Here we look for a crystal with a formation energy of −0.703 eV/atom, within 0.100 eV/atom, among 13 crystals that contain tantalum. One candidate at a time is calculated with SevenNet-0 using SevenNet. The following table shows the mean atomic mass of each candidate, known in advance.

\begin{tabular}{lrr}
\hline
candidate & structure & mean atomic mass (u) \\
\hline
Ta8Nb2B5 & C2/m & 112.5 \\
ScTaO4 & C2/m & 48.3 \\
TaNbAsP & Cm & 94.9 \\
Sr2LaTaO6 & P4/mmm & 59.1 \\
TaN & NiAs type & 97.5 \\
Li5TaO5 & C2/m & 26.9 \\
Zr2Ta3 & R-3m & 145.1 \\
CaLi2Ta2O7 & I4/mmm & 44.0 \\
TaNbSi4 & Pmma & 64.4 \\
HfTaO4 & P4/mmm & 70.6 \\
TiTaCo2 & Pmm2 & 86.7 \\
ZrTa2N3 & I4/mmm & 82.5 \\
TaVN2 & P3m1 & 65.0 \\
\hline
\end{tabular}

For crystals that contain tantalum, earlier results show a common pattern: when the mean atomic mass is higher, the formation energy is mostly higher as well. Let's use that to pick candidates.

As a first try, ZrTa2N3 gives −1.204 eV/atom. Because the result is too low, we choose TaNbAsP, whose mean atomic mass of 94.9 u is higher. Its result is −0.743 eV/atom. That value is close enough to the target of −0.703 eV/atom, and this crystal is the one the search was after. It took two runs.